The task is to find, among 10 crystals of two elements, one with a density of 1.967 g/cm³, to within 0.200 g/cm³. Each candidate is calculated separately with PBE in the unnamed code. For all candidates the mean atomic mass is known beforehand. The table below gives it.

<table>
<tr><th>candidate</th><th>mean atomic mass (u)</th></tr>
<tr><td>Ni2O (Pnnm)</td><td>44.46</td></tr>
<tr><td>SiF2 (P4/nmm)</td><td>22.03</td></tr>
<tr><td>Ru4Si3 (Pm-3m)</td><td>69.79</td></tr>
<tr><td>Sr2P (Fddd)</td><td>68.74</td></tr>
<tr><td>Ti2O (CdI2 type)</td><td>37.24</td></tr>
<tr><td>Si2Ge3 (Imma)</td><td>54.81</td></tr>
<tr><td>Si3C (P-4m2)</td><td>24.07</td></tr>
<tr><td>CdS5 (P1)</td><td>45.45</td></tr>
<tr><td>Ni2Pt3 (P-6m2)</td><td>140.53</td></tr>
<tr><td>V2Si (antifluorite)</td><td>43.32</td></tr>
</table>

To choose among the candidates, we use what earlier results for crystals of two elements show: a higher mean atomic mass mostly comes with a higher density. The search starts with Si3C, which gives 2.684 g/cm³. Since the result lies above the target, we turn to a crystal with a lower mean atomic mass. This is SiF2, at 22.03 u, and it gives 1.882 g/cm³. With this result the search is complete, and this is the crystal that was looked for.